This entry searches for the strain along [100] under uniaxial stress at which the density of HfMo3N4 (C2/m) is 10.440 g/cm³, allowing 0.009 g/cm³. PBEsol calculations in SIESTA 5.4.2 supply the values. For reference, the settings that can be run are 0, +1.2, +2.4 and +3.6 %. Values in between cannot be computed directly.

I start at 0 %, which gives 10.554 g/cm³. The value so far is too high. Since stretching a crystal usually lowers its density, the next run moves to +1.2 %, which gives 10.500 g/cm³. From the last two runs, a linear estimate gives +2.5 %. The closest setting available is +2.4 %, and it gives 10.442 g/cm³. With 10.442 g/cm³ at +2.4 %, the target of 10.440 g/cm³ is met. The search used three runs.

Below is the full list of these runs, in the order in which they were run.

```
strain (%)	density (g/cm³)
0	10.554
1.2	10.500
2.4	10.442
```